To determine at which pressure the volume per atom of Os (hcp) comes to 14.147 Å³ (within 0.010 Å³), we performed a series of PBE calculations with GPAW. Runs can be carried out only at 0, 2, 4 and 6 GPa, with no intermediate settings.

Starting at 0 GPa, we obtain 14.189 Å³. With the current value too high, the choice of the next setting follows from the fact that pressure lowers the volume per atom. Accordingly, 2 GPa is calculated next and yields 14.119 Å³. The search ends without a setting inside the tolerance. The neighbouring settings 0 GPa and 2 GPa give results on either side of 14.147 Å³, and of these, 2 GPa is the closer, with 14.119 Å³. Linear interpolation between the two gives about 1.2 GPa for the target.